Search over pressure for a chosen density of TiTaC2 (P4/mmm)

We want the pressure at which TiTaC2 (P4/mmm) has a density of 9.975 g/cm³, to within 0.020 g/cm³. To find it we run MACE-MPA-0 in MACE 0.3.16 at several settings. Only 0, 5, 10 and 15 GPa are available as settings for a run.

A first calculation at 0 GPa yields 9.834 g/cm³. The current result is too low. It helps to recall that pressure raises the density. Following that, we moved to 10 GPa, with a result of 10.122 g/cm³.

A linear estimate from the last two runs points to about 4.9 GPa. We run at the closest available setting, 5 GPa, and get 9.982 g/cm³. This is close enough. The answer is 5 GPa, with 9.982 g/cm³.